Dependence of the density of states near the Fermi level of GeSnCS (R3m) on pressure

Calculations with PBEsol in GPAW serve to find the pressure that brings the density of states near the Fermi level of GeSnCS (R3m) to 0.236 states/eV per atom, to within 0.005 states/eV per atom. Calculations are available only at 0, 4, 8 and 16 GPa, so the answer must be chosen from these settings.

Starting at 0 GPa gives 0.275 states/eV per atom. A value above the target at the extreme first setting leaves only the settings on one side. Of these, 4 GPa comes next and yields 0.233 states/eV per atom. With this result inside the tolerance, the search stops. By interpolation, a value of precisely 0.236 states/eV per atom is expected near 3.71 GPa.